The task is to find the biaxial strain in the (001) plane at which the mean nearest-neighbour distance of W (bcc) reaches 2.7157 Å, within 0.0020 Å. We answer it with r2SCAN calculations in VASP. Here the available settings are -4.5, -3, -1.5 and 0 %, and results exist for no others.

The first run, at 0 %, gives 2.7325 Å.

As the value we have is too high, we use the fact that stretching a crystal usually moves its atoms apart to decide where to go next. This points to -1.5 %, for which the calculation gives 2.7164 Å.

This meets the target of 2.7157 Å within the tolerance, which ends the search.